The task is to find the biaxial strain in the (100) plane giving SiGeO4 (P2_12_12) a band gap of 2.65 eV, to within 0.05 eV. Runs are done with PBEsol+D3(BJ) in GPAW. The crystal structures were relaxed beforehand with PBEsol. Only the settings -1.2, 0, +1.2 and +2.4 % are available for runs.

The first result, at 0 %, is 3.31 eV. This is too high, and one run does not show which way to go, so a second run follows at +2.4 %. It gives 2.64 eV. This is within tolerance of the target, so the search ends. Between the runs, linear interpolation places exactly 2.65 eV at about +2.36 %.